The task is to pick, from 8 crystals of space group Pmm2 that contain silicon, one with a Sommerfeld coefficient of 1.662 mJ/(K²·mol of atoms), allowing 0.020 mJ/(K²·mol of atoms) either way. The Sommerfeld coefficient of each candidate is calculated with PBEsol+DMFT in w2dynamics 1.1.5 on the bands of Quantum ESPRESSO 7.5, one at a time. The structures themselves come from an earlier relaxation with r2SCAN, not from the method used for the properties. DMFT describes the paramagnet at 600 K.

The following table gives, for each candidate, the quasiparticle mass enhancement found in earlier calculations.

| candidate | mass enhancement |
|---|---|
| NbWSiC | 1.03 |
| HfTi2WSi4 | 1.11 |
| WMoSiC | 1.06 |
| VWSiC | 1.16 |
| Ti2VWSi4 | 1.19 |
| Ti2TaWSi4 | 1.08 |
| Ti2NbWSi4 | 1.10 |
| NbV2WSi4 | 1.21 |

To choose among the candidates, we relied on a trend seen in earlier results for crystals of space group Pmm2 that contain silicon: a larger quasiparticle mass enhancement mostly goes with a larger Sommerfeld coefficient.

Our first choice is WMoSiC, with a calculated Sommerfeld coefficient of 1.177 mJ/(K²·mol of atoms). That lies below the target, so we move to NbV2WSi4, which has a larger quasiparticle mass enhancement of 1.21. The calculation gives 1.665 mJ/(K²·mol of atoms). That matches the target of 1.662 mJ/(K²·mol of atoms), and so this crystal is the one sought. The search took two runs in total.